To find where the band gap of ZrHfO4 (P-4m2) equals 5.140 eV within 0.030 eV, we vary the biaxial strain in the (001) plane and calculate each setting with mBJ+SOC in VASP. Before these calculations, the crystal structures are relaxed with PBE. We compute this quantity only at 0, +1, +2 and +3 %.

We start at 0 % and obtain 5.304 eV.

The search starts at one end of the range, where the value turns out too high. The remaining settings all lie on one side, and the run with +1 % returns 5.151 eV.

With this value inside the tolerance around the target of 5.140 eV, the search concludes.